SrSnPb2 (P4/mmm): pressure for a specified density

At which pressure does SrSnPb2 (P4/mmm) have a density of 8.76 g/cm³, within 0.02 g/cm³? This is determined with r2SCAN calculations in VASP. The answer must come from runs at 0, 0.5, 1 and 1.5 GPa, since these are the only settings that can be computed.

At 0 GPa, the result is 8.45 g/cm³. The current value is too low, and pressure raises the density. The search therefore moves to 0.5 GPa. The result there is 8.55 g/cm³. A straight-line estimate gives about 1.55 GPa. The nearest setting, 1.5 GPa, yields 8.75 g/cm³. This is close enough to 8.76 g/cm³. The search is complete.